## Choice of a crystal among crystals of three elements by band gap

Which of 11 crystals of three elements has a band gap of 7.82 eV, within 0.30 eV? The band gap is calculated with HSE06+D3(BJ) in VASP 6.6.1, one candidate at a time. Relaxation of the crystal structures was done first, with r2SCAN.

The mean atomic mass of each candidate is already known:

```
candidate         structure  mean atomic mass (u)
Li3PO4                 Pnma                  14.5
NaZnAs         half-Heusler                  54.4
Hg2TeS                P-4m2                 140.2
SiGe3O8                Immm                  31.2
NaHF2                  R-3m                  15.5
CsPbI3     cubic perovskite                 144.2
SrGeO3     cubic perovskite                  41.6
NaBiS2                 Fdd2                  74.0
Ag3PO4                 Pnma                  52.3
Ga4As3P               P-43m                  66.8
NaSbO3                  R-3                  38.5
```

For crystals of three elements, earlier results link a higher mean atomic mass to a smaller band gap in most cases. The choice of the next candidate follows this trend.

The search starts with NaBiS2, which gives 1.75 eV. The result is too low. A crystal with a lower mean atomic mass follows, Li3PO4 at 14.5 u, and gives 7.89 eV. This crystal meets the target of 7.82 eV within the tolerance and is the one that was looked for.